Among 12 crystals with the hcp structure, a crystal is sought whose bulk modulus is 325 GPa, to within 10 GPa. For this purpose the bulk modulus is calculated candidate by candidate with PET-OMAD-S using UPET 0.3.1. Earlier calculations provide the mean nearest-neighbour distance for every candidate. These values are collected in the following table.

```
candidate  mean nearest-neighbour distance (Å)
Na                                        3.72
Re                                        2.73
Rh                                        2.66
Ru                                        2.63
Ir                                        2.71
Sc                                        3.17
Li                                        3.05
Pb                                        3.47
Ti                                        2.84
Al                                        2.82
Pd                                        2.72
Y                                         3.48
```

In earlier results for crystals with the hcp structure, the bulk modulus mostly falls as the mean nearest-neighbour distance rises, a larger mean nearest-neighbour distance going with a lower bulk modulus. This trend guides the selection. The search begins with Rh, and its bulk modulus is found to be 300 GPa. Since the value falls short of the target, a candidate with a smaller mean nearest-neighbour distance is chosen, namely Ru (2.63 Å). The calculation yields 326 GPa. This crystal meets the target of 325 GPa within the tolerance and is thus the one that was sought. The search required two runs.